## Picking out a crystal with the right electron affinity from films that contain aluminium

We have 11 films that contain aluminium, and we want to find one with an electron affinity of 4.439 eV, within 0.070 eV. The electron affinity is calculated with HSE06+D3(BJ) in VASP, one candidate at a time. Before these calculations, the crystal structures had been relaxed with PBEsol.

Here are the candidates together with their band gaps, taken from earlier calculations.

| candidate | crystal structure | film | band gap (eV) |
|---|---|---|---|
| Al2In3SbAs4(010) | Cm | 8.5 Å | 1.697 |
| Al4C3(11-20) | R-3m | 6.7 Å | 2.222 |
| AlGaPN(11-20) | P3m1 | 7.0 Å | 2.022 |
| AlB3As2P2(010) | Cm | 8.5 Å | 1.068 |
| Al4GaSb5(100) | Imm2 | 8.7 Å | 1.271 |
| AlN(10-10) | wurtzite | 8.1 Å | 3.743 |
| AlTlAsP(11-20) | P3m1 | 8.2 Å | 1.547 |
| Na3AlP2(001) | Ibam | 9.0 Å | 1.717 |
| Al2Ga3Sb5(100) | Imm2 | 8.7 Å | 1.209 |
| Al5As4P(100) | Imm2 | 6.0 Å | 0.862 |
| AlGaSbP(11-20) | P3m1 | 6.1 Å | 1.033 |

Among films that contain aluminium, a larger band gap mostly goes together with a smaller electron affinity, as earlier results show. This gives us a useful hint for choosing the next candidate.

We begin the search with Al4C3(11-20). The result is 3.022 eV. Too low. So the next pick has a smaller band gap. Al5As4P(100), with 0.862 eV, gives 4.987 eV. From a straight line through the two most recent results, we aim for a band gap of about 1.241 eV. The nearest candidate left is Al4GaSb5(100), at 1.271 eV, and the calculation gives 3.951 eV. The last two results define a straight line, and that line meets the target at a band gap of about 1.078 eV. Of the remaining candidates, AlB3As2P2(010), with 1.068 eV, is the best match. It gives 4.485 eV. This matches the target of 4.439 eV, so this crystal is the one we were looking for. The search took four runs.